For KF (rock salt), we search for the biaxial strain in the plane normal to [111] that brings the pressure to -0.47 GPa, allowing a deviation of 0.06 GPa. All runs use PBEsol in the unnamed plane-wave code. Only the following settings are available for runs: -2.5, -2.08, -1.67, -1.25, -0.42, +0.42, +0.83, +1.25, +1.67, +2.08 and +2.5 %.

A first calculation at -2.5 % yields 0.94 GPa. Because stretching a crystal lowers the pressure in it, a result that is too high points toward +0.42 %. Running at +0.42 %, we obtain -0.15 GPa.

From a straight line through the last two points we estimate +1.28 %. The closest setting available is +1.25 %, giving -0.43 GPa. We have reached the target of -0.47 GPa within the tolerance, which ends the search.

Here is the full list of runs from this exercise, kept in the order of calculation.

\begin{tabular}{lr}
\hline
strain (\%) & pressure (GPa) \\
\hline
-2.5 & 0.94 \\
0.42 & -0.15 \\
1.25 & -0.43 \\
\hline
\end{tabular}